Finding the strain along [1-100] under uniaxial stress that gives SiGe2Sn (P3m1) a chosen transverse strain

Suppose we want the transverse strain of SiGe2Sn (P3m1) to be -0.46 %, within 0.09 %. At which strain along [1-100] under uniaxial stress does this happen? We find out through calculations with GFN1-xTB, run in tblite. Only -3, -1.5, +1.5 and +3 % are available as settings for the runs, and any answer must be chosen from among them.

The first run is made at -3 % and gives a value of 0.90 %.

Because the current value is too high, we need to push it the other way. Here a basic physical fact helps: a crystal that is stretched in one direction usually shrinks across it. Following it, we choose +1.5 % and obtain -0.44 %.

That result is close enough to the target, -0.46 %, and the search ends after two runs.